NiPt3Si4 (Pm): control of the lattice parameter a by variation of the share of Si replaced by As

The share of Si replaced by As at which the lattice parameter a of NiPt3Si4 (Pm) reaches 5.6069 Å, within 0.0200 Å, is determined from calculations with PET-OMat-S in UPET. Runs can be carried out at 0, 6.25, 12.5 and 25 % and at no other settings.

The search is started at 25 %, which yields 5.6390 Å.

Since the value at the extreme setting used first was too high, the search was continued on the only remaining side, with 12.5 %. A value of 5.5533 Å was obtained.

Neither 12.5 % nor 25 % gives a result within the tolerance of the target, although these neighbouring settings bracket 5.6069 Å. The closest result is that of 25 %, 5.6390 Å. By linear interpolation, the target would be reached at about 20.3 %.